The target is a volume per atom of 9.441 Å³ for Mg4Zn3O7 (R3m), with an accepted deviation of 0.010 Å³. The required biaxial strain in the (0001) plane is found from a series of PBEsol calculations in VASP 6.6.1. Only the settings -0.5, 0, +0.5 and +1 % are available for runs.

A first calculation at 0 % yields 9.515 Å³. Because stretching a crystal usually gives it more volume and the current value is too high, -0.5 % is chosen for the next run. It yields 9.447 Å³. This result is accepted as within the tolerance, and the search is concluded.